# Searching crystals of four elements for a given electronic permittivity

Here is the search for an electronic permittivity of 6.528, within 0.100, among 12 crystals of four elements. Each candidate was calculated in turn with PBE in Quantum ESPRESSO 7.5. I have listed the band gap for every candidate below, as known from earlier calculations.

```
candidate	band gap (eV)
CsRbSnCl6 (F-43m)	2.5
Cs2YAgCl6 (Fm-3m)	3.7
BaSrCl2F2 (Imma)	5.7
Zr2HfTiO8 (I-42m)	3.4
CaMgAsI (Pmm2)	1.1
Mg3Zn2CdS6 (P3m1)	1.9
Cs2LiInCl6 (Fm-3m)	2.7
AlGaB2N4 (Pm)	3.9
RbKCa2F6 (Fm-3m)	6.3
BaSrTi2O6 (P4/mmm)	1.8
Zr2HfTiO8 (Cmmm)	2.5
MgCdPb2O4 (Pm)	2.0
```

For crystals of four elements, previous results suggest that the band gap and the electronic permittivity mostly move in opposite directions. Candidates with a larger band gap should therefore have a lower electronic permittivity, and I chose on that basis.

Cs2LiInCl6 came first and gave 3.045. That is too low, so the next candidate needed a smaller band gap: BaSrTi2O6, with 1.8 eV. It gave 6.505. Since this is within the tolerance, this crystal is the answer, found after two runs.